Using LDA in CP2K 2026.2, the maximum zone-centre phonon frequency without LO shift was calculated for one candidate at a time, to find which of 15 crystals that contain chromium reaches 369 cm⁻¹, within 20 cm⁻¹.

The volume per atom of each candidate is known from earlier calculations and listed below.

```
candidate         volume per atom (Å³)
CrSe2 (P6_3/mmc)                 17.91
CrMoS4 (P-6m2)                   16.03
CrAgTeSe (R3m)                   21.99
CrBO3 (R-3c)                      8.29
Cr3AlN (Pm-3m)                   10.53
CrCS (Pmn2_1)                    10.50
CrMoSe4 (P-6m2)                  18.81
Cr3GaP (Pm-3m)                   14.72
CrSi2 (P6_422)                   11.27
K4CrCuS4 (I222)                  23.72
Cr3Ge2 (P-6m2)                   13.03
Cr3InN (Pm-3m)                   11.33
CrN (rock salt)                   8.09
Cr2Tl (I4/mmm)                   14.35
Cr2SbIBr2 (Pmm2)                 25.12
```

Earlier data on crystals that contain chromium point the way here. Those with a larger volume per atom mostly show a lower maximum zone-centre phonon frequency without LO shift. The search begins with CrBO3, which gives 1264 cm⁻¹. Too high, so we looked for a larger volume per atom. The choice is Cr2SbIBr2, whose volume per atom is 25.12 Å³, and the result is 270 cm⁻¹. A straight line through the last two results puts the target at a volume per atom of about 23.44 Å³. Of the crystals left, K4CrCuS4 comes nearest (23.72 Å³), and it gives 358 cm⁻¹. So this is the crystal we were after, and no further candidates need checking.